Selecting from films with (100) faces by ionisation energy

The task was to identify, among 13 films with (100) faces, a crystal with an ionisation energy of 4.772 eV ± 0.080 eV. I calculated candidates one by one using PBE in GPAW. For each candidate, the band gap from earlier calculations is as follows.

| candidate | crystal structure | film | band gap (eV) |
|---|---|---|---|
| Y2ScInN4(100) | I-4m2 | 7.2 Å | 1.1 |
| MnCdTe2(100) | Pmn2_1 | 9.2 Å | 0.7 |
| Li3PSe4(100) | I-42m | 8.9 Å | 1.2 |
| TiSiO4(100) | Pmn2_1 | 8.5 Å | 2.2 |
| Cs2PdI6(100) | I4/mmm | 18.5 Å | 0.5 |
| Ga2TeS2(100) | I4_1md | 14.5 Å | 1.8 |
| Cd5Te2Se3(100) | Imm2 | 6.8 Å | 1.4 |
| Mg3Br4F2(100) | I4/mmm | 15.7 Å | 3.5 |
| AlInO3(100) | C2/m | 19.2 Å | 2.4 |
| SiGe5(100) | I-4m2 | 6.1 Å, H-capped | 1.3 |
| GaAlN2(100) | Pmn2_1 | 4.8 Å | 1.5 |
| Na5I2Cl3(100) | C2/m | 12.3 Å | 3.7 |
| PbSbBrO2(100) | I4mm | 3.9 Å | 2.6 |

For films with (100) faces, earlier results show that a larger band gap mostly goes with a higher ionisation energy, and I choose the next candidate on that basis. Starting candidate: Mg3Br4F2(100), result 7.321 eV. To bring the value down, I picked MnCdTe2(100), with a smaller band gap (0.7 eV), and got 4.823 eV. That matches the target of 4.772 eV within the tolerance, so this is the crystal I was after.